**Choice of pressure for a target volume per atom in TiMoN2 (P-3m1)**

For TiMoN2 (P-3m1) I look for the pressure that brings the volume per atom to 9.22 Å³ within 0.02 Å³. The runs are PBEsol calculations done in VASP. For this question I am restricted to runs at 0, 5, 10 and 15 GPa.

At 0 GPa the result is 9.61 Å³. I next try 5 GPa, because the current value is too high and pressure lowers the volume per atom. The run gives 9.47 Å³. On a straight line through the last two runs the target lies at about 13.9 GPa, so I go to 15 GPa, the nearest setting on offer. It gives 9.22 Å³. This result lies close enough to 9.22 Å³, and the search ends after three runs.